### Pressure required for a given lattice parameter a of LiAl (Fd-3m)

Calculations with PBEsol in the unnamed plane-wave code are used to find the pressure that gives LiAl (Fd-3m) a lattice parameter a of 6.0032 Å, with a tolerance of 0.0300 Å. Runs are available at 0, 5, 10, 15 and 20 GPa and at no intermediate or further settings.

A first run at 0 GPa results in 6.3197 Å. Because pressure usually shortens the lattice parameters, a value that is too high indicates which side to search. The next setting was 5 GPa, and the result was 6.1428 Å. A linear estimate based on the last two runs gives 8.9 GPa. This is rounded to the nearest available setting, 10 GPa, which gives 6.0114 Å. Since this is close enough to 6.0032 Å, the search is complete.

For reference, the runs described above are collected in the table below in the order in which they were made.

```
pressure (GPa)   a (Å)
0               6.3197
5               6.1428
10              6.0114
```